Finding the biaxial strain in the (11-20) plane that gives WMoN2 (P3m1) a chosen density

We want to find the biaxial strain in the (11-20) plane at which WMoN2 (P3m1) has a density of 11.10 g/cm³, give or take 0.01 g/cm³. To get there we run AM05 calculations in SIESTA 5.4.2. The settings we can run are -0.75, 0, +0.75 and +1.5 %, and those are the only ones available to us.

At 0 %, our first calculation comes out at 11.04 g/cm³. The value so far is too low. We know that stretching a crystal usually lowers its density, so the next setting should be on the side this points to. That is -0.75 %, and it gives 11.10 g/cm³. This is close enough to 11.10 g/cm³, and we can stop after two runs.